# Searching among crystals of three elements for a chosen volume per atom

Which of 11 crystals of three elements reaches a volume per atom of 13.8 Å³, within 0.6 Å³? To answer this, I computed the volume per atom of one candidate at a time with LDA in VASP.

The mean atomic mass of each candidate is already known and is listed in the table below.

```
candidate         structure  mean atomic mass (u)
ReSbN                P4/nmm                107.33
GaAlAs2               P-4m2                 61.64
Na3BrO                Pm-3m                 32.97
Na3TeH                Pm-3m                 39.52
SrSn2As2               R-3m                 94.98
BaAlSi                P-6m2                 64.13
SrPtSb                P-6m2                134.82
NbRu3C                Pm-3m                 81.63
LiTeO3     cubic perovskite                 36.51
K2TaCl6               Fm-3m                 52.43
MgAl2C2               P-3m1                 20.46
```

Among crystals of three elements, a higher mean atomic mass has in earlier calculations mostly gone together with a larger volume per atom, and I relied on this to choose the next candidate.

1. The search opened with Na3TeH, which yielded 19.6 Å³.
2. With the result too high, I selected MgAl2C2, which has a lower mean atomic mass of 20.46 u. It yielded 11.1 Å³.
3. A straight line through the last two results puts the target at a mean atomic mass of about 26.51 u. Of the remaining candidates, Na3BrO comes closest, at 32.97 u, and it gave 17.6 Å³.

After three runs, the search ends without a match. The results so far, together with the rule that guided the search, place the wanted crystal at a mean atomic mass between 20.46 u and 32.97 u, yet none of the untried candidates falls in that interval. The closest value I obtained was 11.1 Å³, for MgAl2C2.